This search looks for the biaxial strain in the (001) plane that brings the maximum zone-centre phonon frequency without LO shift of WSi2 (I4/mmm) to 407.18 cm⁻¹ within 0.80 cm⁻¹. All runs use MACE-MPA-0 in MACE 0.3.16. Runs are possible only at the following settings: -1, -0.5, 0, +0.5 and +1 %.

At +1 %, the first result is 398.83 cm⁻¹.

Too low at the extreme setting means the remaining settings are all on one side. The next run uses +0.5 % and returns 403.00 cm⁻¹.

Next, 0 % is chosen as the setting nearest to 0.00 %, where a straight line through the last two runs meets the target. It gives 407.30 cm⁻¹.

The search is complete after three runs, since the value meets the tolerance.

Below, the runs described in this report are given in the order in which they were performed.

| strain (%) | max. phonon at Γ, no LO shift (cm⁻¹) |
|---|---|
| 1 | 398.83 |
| 0.5 | 403.00 |
| 0 | 407.30 |